## The volume per atom of TiTaMo6 (P4/mmm) as a function of pressure

We searched for the pressure that brought the volume per atom of TiTaMo6 (P4/mmm) to 16.044 Å³, to within 0.020 Å³, using EAM calculations in LAMMPS. Only a fixed set of settings was available for the simulations: 0, 1.5, 3 and 6 GPa.

At 6 GPa, the starting point, the result was 15.655 Å³. With the current value too low, the search drew on a basic fact: pressure lowers the volume per atom. Following it, the next run was made at 3 GPa and gave 15.840 Å³. Fitting a straight line to the last two runs gave an estimate of about -0.3 GPa. The closest available setting was 0 GPa, and it yielded 16.039 Å³. This result fell within the tolerance, so no further runs were needed. In all, the search took three runs.